# Searching among films with (100) faces that contain nitrogen for a given density of states near the Fermi level

Our task is to find, among 15 films with (100) faces that contain nitrogen, a crystal whose density of states near the Fermi level is 0.755 states/eV per atom, within 0.020 states/eV per atom. Each candidate is calculated in turn with PBE, using the unnamed plane-wave code. Below is the mean nearest-neighbour distance of each candidate, taken from earlier calculations.

| candidate | crystal structure | film | mean nearest-neighbour distance (Å) |
|---|---|---|---|
| Ti2N(100) | rutile | 9.9 Å | 2.0531 |
| ZrHfN(100) | Pmn2_1 | 6.6 Å | 2.1352 |
| VRuN(100) | I-4m2 | 6.1 Å | 2.0236 |
| WMoN2(100) | Imm2 | 4.3 Å | 2.0901 |
| Ti2Mo2CN(100) | I-4m2 | 4.2 Å | 2.0262 |
| AlFe6AsN2(100) | I-42m | 10.4 Å | 1.9656 |
| Hf3Ti2N5(100) | C2/m | 13.6 Å | 2.1233 |
| ZrHfCN(100) | Pmn2_1 | 8.1 Å | 2.1701 |
| HfTi5N6(100) | C2/m | 12.9 Å | 2.0930 |
| TiNb3N4(100) | Imm2 | 4.4 Å | 2.0700 |
| ZrHf3N4(100) | Imm2 | 7.9 Å | 2.1697 |
| TaWN2(100) | Imm2 | 5.8 Å | 2.0995 |
| Nb2CN(100) | Imm2 | 6.0 Å | 2.1149 |
| TaNbN(100) | P4/nmm | 7.9 Å | 2.1333 |
| Hf5C2N3(100) | R-3m | 11.2 Å | 2.1828 |

For films with (100) faces that contain nitrogen, earlier results suggest that mean nearest-neighbour distance and density of states near the Fermi level mostly move in opposite directions. A candidate with a larger mean nearest-neighbour distance is therefore likely to have a lower density of states near the Fermi level, and we choose accordingly.

First we calculate AlFe6AsN2(100) and find 0.869 states/eV per atom.

Too high, then, and so the next candidate should have a larger mean nearest-neighbour distance. We take Ti2Mo2CN(100) (2.0262 Å) and find 0.747 states/eV per atom.

That is close enough to the target of 0.755 states/eV per atom, so this crystal is our answer.